The question here is at which pressure the volume per atom of SiC (P6_3mc) reaches 10.38 Å³, within 0.03 Å³, and we answer it with PBE calculations in the unnamed code. Because runs can only be done at -1, 0, 2.1, 4.5, 9 and 15 GPa, the question has to be settled at one of these settings.

A first run at 0 GPa comes out at 10.50 Å³.

Our current value is too high. Physics points the way here: pressure lowers the volume per atom. Following that, we moved to 4.5 GPa and obtained 10.29 Å³.

From a straight line through the previous two points, the target should lie at roughly 2.6 GPa. Running at the nearest setting, 2.1 GPa, gives 10.40 Å³.

This lies within the tolerance of the target, so the search ends here, after three runs.